### Search over share of Mo replaced by W for a target volume per atom of NbMo2 (CdI2 type)

It is to be determined at which share of Mo replaced by W the volume per atom of NbMo2 (CdI2 type) is 15.819 Å³, with a tolerance of 0.009 Å³. LDA calculations in VASP 6.6.1 are used for this. For this question, results can be obtained at 0, 25, 50, 75 and 100 % only.

A first run was made at 0 %, giving 15.789 Å³. As the value from the first run, made at the edge of the available settings, was too low, only settings on one side are left to be considered. The run with 50 % gives 15.877 Å³. Drawing a straight line through the last two results gives about 17 % for the target. At 25 %, the nearest setting available, 15.835 Å³ was found. With 25 %, the closest result of 15.835 Å³ is obtained, but it is not within the tolerance. The target of 15.819 Å³ is enclosed by the results for the neighbouring settings 0 % and 25 %. If a straight line is drawn between these two results, the target is reached at about 16 %.